# Tuning the transverse speed of sound of SiC (wurtzite) by means of the share of C replaced by Ge

This workflow searches for the share of C replaced by Ge that brings the transverse speed of sound of SiC (wurtzite) to 7.54 km/s (tolerance 0.20 km/s). Each run is a PBEsol calculation in GPAW. Runs are possible at 0, 33.3, 66.7, 83.3 and 100 % and at no other setting.

A first calculation at 100 % returns 3.79 km/s. With the first run at the limit of the range giving too low a value, the remaining settings all lie on one side of it. Of these, 83.3 % is taken next. The result is 4.02 km/s. Still short of the target, although the direction was correct. A run further on, at 66.7 %, returns 4.39 km/s. The last step went the right way but not far enough, so the next run is at 33.3 %. It gives 5.50 km/s. The change was in the right direction but too small, so we go further, to 0 %, which yields 7.56 km/s. As this falls within the tolerance, the search is complete after five runs. For reference, interpolating between runs places exactly 7.54 km/s at around 0.3 %.